The question taken up next concerns NiAs (NiAs type): which biaxial strain in the (0001) plane gives it a mean nearest-neighbour distance of 2.4267 Å, to within 0.0010 Å? It is settled by calculations with r2SCAN in VASP. Calculations are available at 0, +0.75, +1.5 and +2.25 % and at no other settings.

At +0.75 %, the starting point, the result is 2.4369 Å. It is known that stretching a crystal usually moves its atoms apart. Given a value that is too high, the search turns to 0 %, where the result is 2.4274 Å. The target of 2.4267 Å is thereby met within the tolerance, after two runs in all.